### Finding the biaxial strain in the (010) plane that gives Ba2LaNbO6 (C2/m) the wanted density

Goal: find the biaxial strain in the (010) plane at which the density of Ba2LaNbO6 (C2/m) is 6.378 g/cm³, give or take 0.010 g/cm³. The calculations are done with PBEsol in VASP. The available settings are -1.5, -0.75, 0, +0.75 and +1.5 %, and no others can be run.

We start at +1.5 % and get 6.229 g/cm³. We know that stretching a crystal usually lowers its density. With the current value too low, that points toward +0.75 %, which comes out at 6.281 g/cm³. A linear estimate based on the last two runs lands at about −0.65 %. The run at the nearest setting, −0.75 %, gives 6.384 g/cm³. This is close enough to the target of 6.378 g/cm³, which ends the search after three runs.

The table below collects every run from this page, in the order they were made.

| strain (%) | density (g/cm³) |
|---|---|
| 1.5 | 6.229 |
| 0.75 | 6.281 |
| −0.75 | 6.384 |